### Which of the films that contain iron has the surface energy I was after

I searched 15 films that contain iron for a surface energy of 2.17 J/m², with a tolerance of 0.07 J/m², calculating one candidate at a time with PBE in VASP 6.6.1. Earlier calculations give the mean nearest-neighbour distance of each candidate, listed in the table below.

| candidate | crystal structure | film | mean nearest-neighbour distance (Å) |
|---|---|---|---|
| FeCuSe2(11-20) | P3m1 | 5.9 Å | 2.333 |
| Fe3CoNi2(010) | C2/m | 7.2 Å | 2.448 |
| MnFeNi2(110) | Pmmm | 4.2 Å | 2.386 |
| FeTe(10-10) | NiAs type | 7.1 Å | 2.543 |
| Fe3Ni2(0001) | R-3m | 4.1 Å | 2.341 |
| FeSb2(010) | Pnnm | 13.0 Å | 2.564 |
| AlFe(110) | CsCl type | 8.2 Å | 2.504 |
| Fe2CoNiB2(110) | Fmm2 | 5.4 Å | 2.048 |
| FeCo(010) | Cmmm | 8.1 Å | 2.411 |
| FeCo4(110) | I4/mmm | 3.5 Å | 2.381 |
| Fe3Ni(111) | Cu3Au type | 4.1 Å | 2.501 |
| BeFeNi2(110) | P4/mmm | 7.2 Å | 2.285 |
| FeCo2(0001) | CdI2 type | 6.2 Å | 2.476 |
| KFe2As2(101) | I4/mmm | 3.6 Å | 2.541 |
| FeCoB2(010) | Amm2 | 8.6 Å | 1.938 |

In earlier results for films that contain iron, the ones with a larger mean nearest-neighbour distance mostly had a lower surface energy, which is what I used here. The first candidate is Fe3Ni(111), and its surface energy comes out as 2.09 J/m². The value is too low, so FeCo2(0001) is tried next for its smaller mean nearest-neighbour distance of 2.476 Å. It gives 2.13 J/m². So this is the crystal I was looking for.